The aim is the thickness of a film with (001) faces at which CoPt (C2/m) has a mean nearest-neighbour distance of 2.592 Å (tolerance 0.004 Å). Runs were done with MEAM in LAMMPS. There are no runs outside 4.4, 8.8, 13.3 and 17.7 Å, so intermediate settings cannot be checked.

I began at 8.8 Å and got 2.559 Å. That is too low, and one run does not show which direction helps, so I ran 4.4 Å as well: 2.496 Å. That step went the wrong way, so next is 17.7 Å, on the other side: 2.593 Å. The target was 2.592 Å, and this result is within the tolerance, which ends the search.

All runs described above, in the order they were made:

<table>
<tr><th>thickness (Å)</th><th>mean nearest-neighbour distance (Å)</th></tr>
<tr><td>8.8</td><td>2.559</td></tr>
<tr><td>4.4</td><td>2.496</td></tr>
<tr><td>17.7</td><td>2.593</td></tr>
</table>